We look for the biaxial strain in its plane at which InSe (single layer) has a band gap of 0.836 eV, within 0.070 eV, and run PBE calculations in GPAW to find it. We can run the calculations only at 0, +1.2, +2.4 and +4.8 %.

The first run, at 0 %, gives 1.451 eV. Our first run sits at an extreme setting, and its value comes out too high. Only settings on one side remain, so we try +2.4 % next, which gives 1.056 eV. The linear estimate from the last two runs points to about +3.7 %, so we run the nearest setting, +4.8 %, and get 0.700 eV. No setting reaches 0.836 eV within the tolerance. The target lies between the results for +2.4 % and +4.8 %, but neither comes close enough. The closest is +4.8 %, with 0.700 eV. A straight line between the two results reaches 0.836 eV at about +3.9 %.